Using HSE06 in VASP 6.6.1, we calculate the change in volume per atom of 12 point defects in crystals that contain gallium, one at a time, until we find one at 2.55 % within 0.20 %. Earlier calculations give us a starting point: the distance to the site's neighbours of each candidate, shown in the table below.

| candidate | crystal structure | defect | mean distance to neighbours (Å) |
|---|---|---|---|
| Ga4SnSb2Se | I-42m | Bi-doped, cell of 40 atoms | 2.71 |
| InGaZnO4 | R3m | Sb-doped, cell of 28 atoms | 2.27 |
| Ga2Te5 | I4/m | Pb-doped, cell of 56 atoms | 2.99 |
| Ga2In3P5 | I-4m2 | 10% Te | 2.78 |
| GaInO3 | P6_3/mmc | 25% Al | 1.89 |
| Ga2CuAgTe2Se2 | C2 | Sb-doped, cell of 40 atoms | 2.62 |
| YGaO3 | P6_3cm | Zn-doped, cell of 30 atoms | 2.03 |
| AgGaS2 | I-42d | 25% In | 2.46 |
| GaP | zinc blende | B-doped, cell of 54 atoms | 2.08 |
| GaN | rock salt | 6.25% Co | 2.05 |
| GaCuTe2 | I-42d | Ag-doped, cell of 40 atoms | 2.75 |
| Sc2GaIn2N5 | R3m | 20% C | 2.34 |

Earlier results for point defects in crystals that contain gallium show that those with a larger distance to the site's neighbours mostly have a larger change in volume per atom as well. We use this to guide the choice among the candidates.

1. Our first calculation is for Zn-doped YGaO3, with a result of 0.58 %.
2. That is too low, so next we take a crystal with a larger distance to the site's neighbours: Sc2GaIn2N5 with 20% C, whose distance to the site's neighbours is 2.34 Å. It gives 2.46 %.

So this crystal is the one we were searching for, and we can stop here.